**Locating a chosen density among crystals of 5 elements**

The task is to find, among 11 crystals of 5 elements, one whose density is 4.8 g/cm³ within 0.1 g/cm³. Candidates are calculated one by one with SevenNet-0+D3(BJ), using SevenNet 0.13.0.

The table below lists the mean atomic mass of each candidate, which is already known.

| candidate | structure | mean atomic mass (u) |
|---|---|---|
| CsCdCO3F | P-6m2 | 46 |
| RbCdCO3F | P-6m2 | 40 |
| BaNa2MgP2O8 | P-3m1 | 28 |
| Hf2Ti2BrN4Cl3 | Pm | 58 |
| CuPbH12N2O6 | P-1 | 18 |
| LaScAl4Bi2O12 | P-42m | 45 |
| NaSrHfNbO6 | F-43m | 48 |
| Bi4Sb4Te5SeS6 | Pm | 112 |
| HfTiBrN2Cl | Pm | 62 |
| Na3LiTa2Nb2O12 | Cm | 41 |
| Zn2BeCdTe2Se2 | Cmm2 | 83 |

Within crystals of 5 elements, earlier results show the density mostly rising as the mean atomic mass does, so that a higher mean atomic mass points to a higher density. This guides the selection.

We begin with Zn2BeCdTe2Se2, which gives 5.5 g/cm³.

The result lies above the target. The next candidate therefore has a lower mean atomic mass, namely HfTiBrN2Cl at 62 u, and gives 5.5 g/cm³.

Above the target as it is, this result calls for a crystal with a lower mean atomic mass. The choice falls on CsCdCO3F, with 46 u, which gives 4.8 g/cm³.

With this result inside the tolerance, the search among the crystals stops here.